### Search over strain along [110] under uniaxial stress for a target volume per atom in Na3As (Fm-3m)

The objective was a volume per atom of 21.382 Å³ (tolerance 0.005 Å³) for Na3As (Fm-3m), adjusted through the strain along [110] under uniaxial stress. Runs were done in SevenNet with SevenNet-0+D3(BJ). The calculations could be set up at -1.5, -1, -0.5 and 0 % and at no other settings.

The first run, at 0 %, gave 21.472 Å³. The last result was too high. The next setting, -1 %, was chosen on the side indicated by the fact that stretching a crystal usually gives it more volume. It gave 21.412 Å³. A straight line through the last two runs reached the target at about -1.50 %. The nearest available setting was -1.5 %, which gave 21.381 Å³. This was within the tolerance, and the search ended after three runs.